### Screening crystals that contain niobium by formation energy

We looked for a crystal among 11 crystals that contain niobium whose formation energy is 0.1718 eV/atom, within 0.0400 eV/atom, calculating one candidate at a time using PBE in CP2K. For reference, here is the mean nearest-neighbour distance of every candidate, taken from previous calculations.

| candidate | structure | mean nearest-neighbour distance (Å) |
|---|---|---|
| TiTaNbC3 | I4mm | 2.175 |
| Nb2W3 | C2/m | 2.749 |
| NbWSiGe | Pmm2 | 2.574 |
| TaNb | P4/mmm | 2.766 |
| Li2NbVO6 | R3 | 1.858 |
| Nb3Te5Se | Cm | 2.734 |
| ScHf2Nb | Pmm2 | 3.061 |
| TiNbAl3IrRu4 | Amm2 | 2.588 |
| HfNb4C2N3 | R-3m | 2.227 |
| NbGaCo2 | P4/mmm | 2.546 |
| TiNbAlC | R3m | 2.330 |

For crystals that contain niobium, previous calculations suggest a simple rule: where the mean nearest-neighbour distance is larger, the formation energy is mostly higher. The next candidate is picked accordingly.

1. Starting with TiNbAlC, the calculated formation energy is −0.6120 eV/atom.
2. That is too low, so a crystal with a larger mean nearest-neighbour distance comes next: Nb2W3, with a mean nearest-neighbour distance of 2.749 Å. It gives −0.0513 eV/atom.
3. Since the value is too low, the next candidate should have a larger mean nearest-neighbour distance. That is TaNb, at 2.766 Å, and it yields 0.1662 eV/atom.

That settles it. This crystal is the one looked for, after three runs in total.